# Searching among crystals of three elements for a target band gap

Out of 11 crystals of three elements, we wanted the one whose band gap is 4.3 eV, give or take 0.2 eV. Each candidate was calculated in turn with HSE06@PBE, using GPAW. The crystal structures themselves had been relaxed beforehand with a different method, PBEsol. The table below gives the mean atomic mass of each candidate, which was known in advance.

```
candidate            mean atomic mass (u)
GaNO4 (I-4)                            25
ZrHf3O8 (P-42m)                        63
Si5PbN8 (F-43m)                        33
Ag2GeO2 (C2/c)                         64
AlB2As3 (Imm2)                         46
BiPO4 (Cmcm)                           51
NaBrF2 (R-3m)                          35
SiGe3O8 (Immm)                         31
Pb2P2S7 (C2)                           64
Sr6GaAs5 (P6_3/mcm)                    81
Cd4Te3Se (Pmm2)                       114
```

For crystals of three elements, earlier results suggest a trend: the mean atomic mass and the band gap tend to move in opposite directions, so those with a higher mean atomic mass mostly have a smaller band gap. This guides which one to pick. The first candidate is Cd4Te3Se, and its band gap comes out at 1.3 eV. Too low, so the next choice is a crystal whose mean atomic mass is lower. That is Sr6GaAs5, at 81 u, and it comes out at 1.2 eV. This time the rule of thumb failed: Sr6GaAs5 ended up further from the target. Clearly there is more to it than the mean atomic mass, but the search continues. Since the value falls short, the next candidate is NaBrF2, whose mean atomic mass of 35 u is lower. The result is 4.3 eV. This crystal is the answer, since its result is within the tolerance of the target.